# Biaxial strain in the (001) plane needed for the target density of Ti4Co4NiRu (P4/mmm)

The task is to find the biaxial strain in the (001) plane giving Ti4Co4NiRu (P4/mmm) a density of 7.58 g/cm³, to within 0.01 g/cm³. Runs are done with PET-OMat-S in UPET. At present, runs can be done only at -1.5, -0.75, 0, +0.75 and +1.5 %.

The first run, at 0 %, gives 7.51 g/cm³.

So far the result is too low, and stretching a crystal usually lowers its density. The search therefore moves to -1.5 %, giving 7.65 g/cm³.

A straight line through the last two runs reaches the target at about -0.75 %. The nearest available setting, -0.75 %, gives 7.58 g/cm³.

The result meets the target of 7.58 g/cm³ within tolerance, and the search is complete.